The strain along [100] under uniaxial stress that gives CuF2 (Pbca) a chosen uniaxial stress

The task is to find a strain along [100] under uniaxial stress for CuF2 (Pbca). At that strain along [100] under uniaxial stress, the uniaxial stress should be -0.84 GPa, within 0.08 GPa. Calculations with r2SCAN+rVV10 in the unnamed plane-wave code answer this. The settings at which a calculation may be performed are restricted to -1, -0.5, +0.5 and +1 %.

The first result is 0.43 GPa. It comes from the run at +0.5 %. So far the result was too high. It is known that more stretching needs more tensile stress. That pointed to -1 % as the next setting. The run gave -0.81 GPa. The value is close enough to the target. No further runs are needed.